Using VASP 6.6.1 with PBE, we looked for the thickness of a film with (0001) faces at which In (P6_3/mmc) attains a work function of 3.936 eV, accepting results within 0.005 eV. Runs are available at 5.5, 8.3, 13.8 and 19.4 Å and at no other settings.

The first run, at 8.3 Å, gives 3.918 eV. Since the result is too low and one run alone does not show the direction, a second run followed at 5.5 Å. It yields 3.936 eV. This is close enough to 3.936 eV to satisfy the tolerance, and the search stops at this point.